In this example we want to find the pressure at which the minimum direct gap of LiGeBO4 (I-4) comes to 8.053 eV, within 0.009 eV. We answer this with calculations using GLLB-SC in GPAW 26.7.0. Before these calculations, the crystal structures had already been relaxed with a different method, PBEsol. Only 0, 1.5, 3 and 6 GPa are available as settings for the runs, and any answer must be chosen from among them.

The first run is made at 0 GPa and gives a value of 8.037 eV.

Since the first run sat at the edge of the available settings and its value was too low, all remaining candidates lie on one side. Of these, 3 GPa comes next, and it gives 8.124 eV.

Since the results at 0 GPa and 3 GPa fall on either side of the target, we try 1.5 GPa, a setting between the two, and get 8.082 eV.

The target 8.053 eV lies between the results for 0 GPa and 1.5 GPa, which are neighbouring settings, yet neither result falls within the tolerance. The closer of the two is 0 GPa, with 8.037 eV. A straight line between the two results would reach the target at about 0.5 GPa.